# Crystals that contain lithium: a search on elastic constant C12

Target: an elastic constant C12 of 100.5 GPa, within 3.0 GPa. The candidates are 9 crystals that contain lithium. We run PBE calculations in the unnamed plane-wave code, one crystal after another.

The table below shows the mean nearest-neighbour distance for each candidate. These values come from earlier calculations.

```
candidate           mean nearest-neighbour distance (Å)
CaLiAs (P-62m)                                     2.84
LiSn2BiO6 (P4/mmm)                                 2.19
LiAl2Co (Heusler)                                  2.54
Li2MnCoP2 (P-4m2)                                  2.35
Li3TlTe3 (Pm-3m)                                   3.01
LiHgC12 (P6/mmm)                                   1.70
Li6BiAs (P4/mmm)                                   2.76
LiAgC12 (P6/mmm)                                   1.69
Li2MgZnAg4 (R-3m)                                  2.73
```

Earlier results for crystals that contain lithium show a trend. Those with a larger mean nearest-neighbour distance mostly have a lower elastic constant C12. We use this to guide the choice. For Li6BiAs, the first candidate, we get −10.7 GPa. The result is below the target. The next candidate should have a smaller mean nearest-neighbour distance. We take LiAgC12, whose mean nearest-neighbour distance is 1.69 Å, and get 99.1 GPa. The result is close enough to the target. So this crystal is the one we wanted.